The question is which of 14 crystals of space group P-6m2 reaches a density of 8.19 g/cm³, within 0.40 g/cm³. Candidates are calculated one after another using PET-OMat-S in UPET 0.3.1.

Candidates with their known mean atomic mass:

```
candidate  mean atomic mass (u)
BaLiAs                     73.1
ScVAlC                     33.7
Co3Si2                     46.6
SiGe                       50.4
LaY2                      105.6
La2ZnP2Te                  88.8
ScAlSi                     33.3
WMoN2                      77.0
AlCd3                      91.1
In2NiSnO6                  50.3
Mn2BiSb                   110.2
LaGaGe                     93.8
W4Mo3N7                    80.1
VTl2CS                    100.8
```

Earlier results for crystals of space group P-6m2 show that those with a higher mean atomic mass mostly have a higher density. This guides the choice.

First candidate: SiGe, with a density of 3.80 g/cm³. Since the value is too low, La2ZnP2Te is tried next for its higher mean atomic mass of 88.8 u. It gives 4.39 g/cm³. To raise the result, the next crystal has a higher mean atomic mass: Mn2BiSb, at 110.2 u. Its calculation gives 8.32 g/cm³. That matches the target of 8.19 g/cm³ within the tolerance. Search done after three runs.